At which strain along [111] under uniaxial stress does Ge (diamond) have a band gap of 0.377 eV, within 0.020 eV? We answer this question with HSE03 calculations in the unnamed code. The calculations use crystal structures that we relax beforehand with r2SCAN. Our runs are limited to the settings 0, +1, +2 and +3 %.

We start at 0 % and obtain 0.618 eV. I start at one end of the range, and the result is too high. This leaves settings on one side only. With +1 %, the value becomes 0.508 eV. A linear estimate from the last two points puts the target at about +2.2 %. The closest setting available is +2 %, and it yields 0.384 eV. This result, 0.384 eV at +2 %, lies close enough to 0.377 eV, and we stop after three runs.